Calculations with PBEsol in SIESTA 5.4.2 are used to determine the thickness of a film with (11-20) faces at which MnFeNiPt (R3m) has a net spin moment per atom of 1.81 μB, within 0.01 μB. Runs can be carried out at 4, 5.3, 6.7 and 8 Å, and at no other settings.

Starting at 6.7 Å, the calculation returns 1.83 μB. A second run at 4 Å serves to find the direction, as the first value is too high. This run yields 1.93 μB. Because the last change led away from the target, the next setting, 8 Å, lies on the other side. It gives 1.81 μB. This lies within the tolerance, and the search ends.